Using VASP with PBE, I determine at which pressure the lattice parameter b of TiNiSi (Pnma) is 3.60 Å, to within 0.01 Å. The set of settings I can compute is fixed to 0, 3, 6 and 9 GPa, and no other setting can be checked.

I begin with a run at 0 GPa and obtain 3.66 Å. The last run left the value too high. Given that pressure usually shortens the lattice parameters, the next setting should be 3 GPa. With it I get 3.64 Å. I estimate the target at about 9.0 GPa with a straight line through the previous two runs. Running at 9 GPa, the nearest setting, I obtain 3.60 Å. With this the target is met, and I close the search after three runs.